## Screening films that contain silicon for a target value of ionisation energy

We seek, among 11 films that contain silicon, a crystal with an ionisation energy of 4.9 eV to within 0.1 eV. Each candidate is calculated in turn with PBEsol, using CP2K.

As a starting point, the following table lists the band gap for each candidate, as known from earlier calculations.

```
candidate,crystal structure,film,band gap (eV)
TiSiO4(110),Imm2,4.9 Å,0.6
ZrSiO4(001),I4_1/a,10.5 Å,4.0
Al2SiO5(001),Cmcm,4.5 Å,2.8
Si5C(100),Imm2,3.5 Å,0.9
SiGeSn2(11-20),R3m,"8.6 Å, H-capped",0.9
HfSiO4(010),Cmmm,9.8 Å,1.1
ZrSiN2F2(010),Fdd2,7.4 Å,2.7
CaAl2Si2(11-20),P-3m1,8.3 Å,0.4
SiC(110),zinc blende,"13.9 Å, H-capped",1.6
Si5Se2O8(0001),–,"9 Å, Se at the surface",2.3
Si2GeC(100),Pmn2_1,8.5 Å,0.3
```

Earlier results for films that contain silicon show that those with a larger band gap mostly have a higher ionisation energy as well, and this guides the choice among the candidates.

We begin with TiSiO4(110), for which the calculation gives 6.1 eV. Since the result exceeds the target, we turn to a smaller band gap and take Si2GeC(100), with 0.3 eV, which gives 4.9 eV. The value lies within the tolerance, so this is the crystal the search was meant to find.